At what share of Al replaced by Ga does the density of Al2Ru (Fddd) come to 8.6 g/cm³, within 0.2 g/cm³? Calculations with PBEsol in GPAW 26.7.0 will settle this. We should keep in mind that runs can only be made at the following settings: 0, 25, 50, 75 and 100 %.

At 100 %, the starting point, the result is 9.5 g/cm³.
With the first run at one end of the range and its value too high, there is only one direction left to search. 75 % comes next and yields 8.7 g/cm³.
This result is within the tolerance, so the search is finished.